Target: a lattice parameter a of 9.18 Å for MgGe2PbN4 (Cm), within 0.02 Å. Setting: pressure. Method: PBE in VASP. Runs can be done only at 0, 2, 4 and 8 GPa, and at no other settings.

The first run, at 0 GPa, gives 9.29 Å. The value so far is too high. Since pressure usually shortens the lattice parameters, the next run uses 4 GPa, which gives 9.10 Å. Using a straight line through the two latest runs, the estimate is about 2.3 GPa. The nearest setting available is 2 GPa. Result: 9.19 Å. That is within tolerance of the target, so the search stops here after three runs.